Which of 10 crystals of space group I4/mmm has a density of 10.048 g/cm³, within 0.090 g/cm³? The density is calculated with MACE-MPA-0 in MACE, one candidate at a time. Below, the known mean atomic mass is given for each candidate.

```
candidate,mean atomic mass (u)
La4Pt3O10,76.52
Nb4N3,59.09
TiAl2Ni,40.13
Fe2Co6NiSi3,50.69
Ni3Pt5Si8Ge8,81.55
Bi4P,173.38
Cu3Ge,65.82
ZrW2N3,83.49
Ni5Pd3,76.59
Lu2CuO4,68.21
```

The choice is guided by earlier results for crystals of space group I4/mmm: those with a higher mean atomic mass mostly have a higher density.

1. First, Fe2Co6NiSi3 is calculated, giving 7.683 g/cm³.
2. Too low. Next comes ZrW2N3, whose mean atomic mass is higher at 83.49 u, and it gives 12.361 g/cm³.
3. A straight line through the last two results puts the target at a mean atomic mass of about 67.27 u. Of those left, Lu2CuO4 comes nearest (68.21 u), and it gives 9.522 g/cm³.
4. Ni5Pd3 follows, as its mean atomic mass of 76.59 u is higher and the last result was too low. The result is 9.995 g/cm³.

The search is complete, since this crystal's result is within the tolerance.